Setting the volume per atom of GeBi2Sb2Te7 (P3m1) through the choice of biaxial strain in the (0001) plane

The task is to find the biaxial strain in the (0001) plane that puts the volume per atom of GeBi2Sb2Te7 (P3m1) at 33.053 Å³, with a tolerance of 0.040 Å³. We calculate with rev-vdW-DF2, using VASP 6.6.1. The available settings are -1, 0, +1 and +2 %. There are no runs at any other setting.

We start at -1 %. That gives 32.186 Å³. We know that stretching a crystal usually gives it more volume. With the current value too low, that points to 0 %, and the run there gives 32.471 Å³.

A linear estimate from the last two runs gives about +2.0 %. The closest available setting is +2 %, and it gives 33.064 Å³. That meets the target of 33.053 Å³ within the tolerance, which ends the search.